Our aim was to locate the strain along [001] under uniaxial stress at which EuNb2O6 (P4/mmm) has a density of 5.895 g/cm³, allowing a deviation of 0.006 g/cm³, and we did this through a series of PBEsol calculations in VASP 6.6.1. The calculations could only be carried out at -2, -1, 0, +1 and +2 %, so the answer has to be read from these settings.

Our starting point was 0 %, where the calculation gave 5.922 g/cm³. The value obtained so far was too high, and since stretching a crystal usually lowers its density, the search moved to +1 %, which gave 5.895 g/cm³. This lies within the tolerance, so the search ended here after two runs.